The question is which of 12 crystals of space group P-6m2 has a Fermi velocity of 5.79 ×10⁵ m/s, within 0.20 ×10⁵ m/s. We calculate the Fermi velocity one candidate at a time, with WC in FLEUR. The structures used here were not relaxed with the same method. They had been relaxed earlier with PBEsol.

The following table shows the mean atomic mass, which is known for every candidate.

| candidate | mean atomic mass (u) |
|---|---|
| Ag2AuSn | 133 |
| BaCdPt | 148 |
| Cu3Ru | 73 |
| VWN2 | 66 |
| AgAu2Sn | 155 |
| TiMoN2 | 43 |
| MnFe3 | 56 |
| TiWC2 | 64 |
| ZrTiN2 | 42 |
| NiCu3 | 62 |
| ZrMoN2 | 54 |
| HfMoN2 | 76 |

For crystals of space group P-6m2, earlier results suggest that where the mean atomic mass is higher, the Fermi velocity is mostly higher as well. That points us toward the next candidate.

We start with AgAu2Sn, which gives 7.56 ×10⁵ m/s. The result exceeds the target. Next comes BaCdPt, with a lower mean atomic mass of 148 u, and it gives 5.65 ×10⁵ m/s. That matches the target of 5.79 ×10⁵ m/s, so this crystal is the one sought.